### The biaxial strain in the (001) plane that gives TiNbMo2 (Imm2) a chosen density of states near the Fermi level

For TiNbMo2 (Imm2), the aim is to locate the biaxial strain in the (001) plane at which the density of states near the Fermi level equals 0.957 states/eV per atom within 0.006 states/eV per atom. The runs below were done with rev-vdW-DF2 in CP2K. For this question the available runs cover 0, +0.8, +1.6 and +2.4 % only.

At +1.6 %, the starting point, the calculation yields 0.936 states/eV per atom.

The value lies below the target. With only one point it is unclear in which direction to move, so the next run is at +0.8 %. It gives 0.893 states/eV per atom.

Moving in that direction took the value further from the target, so the next run is made at +2.4 %, in the opposite direction, and gives 0.961 states/eV per atom.

The value is close enough to the target of 0.957 states/eV per atom, which ends the search after three runs.

An interpolation between the runs places the exact value of 0.957 states/eV per atom at roughly +2.272 %.

The runs described above are listed in the table below in the order in which they were made.

| strain (%) | DOS within 0.2 eV of the Fermi level (states/eV per atom) |
|---|---|
| 1.6 | 0.936 |
| 0.8 | 0.893 |
| 2.4 | 0.961 |